# Crystals that contain cadmium: screening by Young's modulus

The Young's modulus of 11 crystals that contain cadmium is calculated one candidate at a time, with PBE in SIESTA 5.4.2, until one comes within 1.0 GPa of 19.4 GPa. The table below lists the mean nearest-neighbour distance of each candidate as obtained in earlier calculations.

```
candidate           mean nearest-neighbour distance (Å)
ZnCdO2 (P3m1)                                    2.0478
Zn4CdSe4S (R3m)                                  2.4596
Cd4Se3S (P-43m)                                  2.6273
ZnCd2 (I4/mmm)                                   2.9685
InCdS2Br (C2/m)                                  2.6648
ZnCdSe2 (Pmc2_1)                                 2.5272
ZnCdSeS (Pmm2)                                   2.4755
SrCdPCl (Pmm2)                                   2.7116
Zn3CdO4 (Pm-3m)                                  2.2277
CdHgS2 (P-4m2)                                   2.5616
CdTe (zinc blende)                               2.8700
```

The choice was guided by a trend found in earlier results for crystals that contain cadmium: where the mean nearest-neighbour distance is larger, the Young's modulus is mostly lower.

1. InCdS2Br is calculated first and gives 44.7 GPa.
2. This result is too high, so a crystal with a larger mean nearest-neighbour distance is taken next: CdTe, with 2.8700 Å. It gives 29.4 GPa.
3. Since the result is too high, ZnCd2 is chosen next for its larger mean nearest-neighbour distance of 2.9685 Å. Its calculated value is 19.0 GPa.

As the result lies within the tolerance, the search ended with this crystal.